**Finding the share of Te replaced by Se that gives WMoTe4 (single layer) the wanted lattice parameter a**

The aim was to find the share of Te replaced by Se at which WMoTe4 (single layer) has a lattice parameter a of 3.50 Å, to within 0.01 Å, using optB88-vdW calculations in CP2K. Calculations are available only at 0, 25, 50, 75 and 100 %, so the answer is limited to these settings.

The first run, at 100 %, gives 3.33 Å. With the first run at an extreme setting giving too low a value, there was only one way to go, and 75 % was run next, giving 3.37 Å. The last step helped but did not go far enough, so 50 %, further along, came next and gave 3.41 Å. Since the value moved toward the target without reaching it, we went on to 0 %, which yields 3.56 Å. The last two runs, joined by a straight line, suggest roughly 20 %, and the nearest setting we could use, 25 %, yields 3.50 Å. That is close enough to the target, 3.50 Å, and the search stops here after five runs.